Here we search 9 crystals that contain arsenic for a formation energy of −1.653 eV/atom, allowing 0.050 eV/atom either way. Every calculation is a PBE+U run in VASP, made for one candidate before moving on. We begin with the volume per atom of each candidate, known from previous calculations and set out below.

```
candidate   structure  volume per atom (Å³)
MnPdAs2O7        C2/c                 15.26
NaFeAsO4          R-3                 14.49
LiMnAsO4         Pnma                 12.12
CaFe2As2O8         P1                 14.87
Ca2CoAsO6        C2/m                 11.00
Co2NiAs2O8     P2_1/c                 12.22
Gd3Au3As4       I-43d                 22.31
EuYIr2As4        Immm                 19.99
Ni6SbAsO12      F-43m                 10.80
```

Previous results for crystals that contain arsenic suggest that a larger volume per atom generally accompanies a higher formation energy. The choice of candidate is guided by this.

The search opens with LiMnAsO4, which gives −2.079 eV/atom. To bring the value up, we move to MnPdAs2O7, whose volume per atom of 15.26 Å³ is larger. Its result is −1.564 eV/atom. A linear estimate from the last two results points to a volume per atom of roughly 14.72 Å³. Among those not yet tried, CaFe2As2O8 lies nearest with 14.87 Å³, and we obtain −2.032 eV/atom. After three runs, the position is as follows. The search rule and the values already obtained place the wanted volume per atom between 14.87 Å³ and 15.26 Å³, yet no remaining candidate lies within those limits. The nearest we came was MnPdAs2O7, with −1.564 eV/atom.